### Finding a crystal with a chosen minimum direct gap among crystals that contain cadmium

Which of these 13 crystals that contain cadmium has a minimum direct gap of 1.91 eV, within 0.09 eV? We calculate the minimum direct gap for one candidate at a time, using r2SCAN in the unnamed plane-wave code.

Before we start, it helps to look at the formation energy of each candidate. These values come from earlier calculations:

```
candidate             formation energy (eV/atom)
MgCd5Te4Se2 (P3m1)                       -0.6985
Zn2CdHg3Se3S3 (P31m)                     -0.5354
Cd3Hg2Se2S3 (R3m)                        -0.5695
Cd5Te2Se3 (R3m)                          -0.6663
Mg2CdWO6 (Imm2)                          -2.1671
Cd4PbSe5 (C2/m)                          -0.6673
MgCdTe2 (I-42d)                          -0.8120
CdHClO (P6_3mc)                          -1.2861
Cd2SiGeO6 (R3)                           -1.9184
Mg2ZnCdSe4 (Pm)                          -1.1242
Mg2BeCd2Te5 (R3m)                        -0.6865
Zn3Cd2Te3Se2 (Cm)                        -0.6418
ZnCdGe2O6 (R3)                           -1.6811
```

Here is a helpful pattern from earlier results: among crystals that contain cadmium, the minimum direct gap mostly falls as the formation energy rises. So we let the formation energy guide our choice.

We begin with MgCdTe2, and the result is 2.10 eV. That is too high, so next we try a crystal with a higher formation energy: Mg2BeCd2Te5, whose formation energy is -0.6865 eV/atom. It gives 1.96 eV. We have found our crystal, so the search is finished.